I searched 16 crystals of space group P4_2/mnm for a minimum direct gap of 3.118 eV, allowing 0.100 eV. The calculations were made with r2SCAN in VASP, one candidate after another.

For all candidates the mean atomic mass was already available, as follows:

| candidate | mean atomic mass (u) |
|---|---|
| In3Ru | 111 |
| Li2TiF6 | 20 |
| AlSb | 74 |
| MgSe | 52 |
| ZnS | 49 |
| SiC | 20 |
| BeSe | 44 |
| LiO | 11 |
| AlAs | 51 |
| GaP | 50 |
| ZnO | 41 |
| SnO2 | 50 |
| HfNb2O6 | 51 |
| K2Zn6O7 | 39 |
| In3Fe | 100 |
| Tl3Ru | 179 |

The search was guided by a trend seen in earlier results for crystals of space group P4_2/mnm, namely that a higher mean atomic mass mostly comes with a smaller minimum direct gap.

The first candidate was BeSe, for which the minimum direct gap came out as 3.876 eV. Since this exceeds the target, I turned to a crystal with a higher mean atomic mass, namely AlSb (74 u), and obtained 1.288 eV. The last two results, taken on a straight line, point to a mean atomic mass of about 53 u. With 52 u, MgSe comes nearest of the remaining candidates, and its result was 3.293 eV. I regret that the search ended without finding a crystal that meets the requirement. By the rule that guided it and by the results obtained, the mean atomic mass of the wanted crystal should fall between 52 u and 74 u. No untried candidate lies in that interval. Of all the crystals computed, MgSe came closest, with 3.293 eV.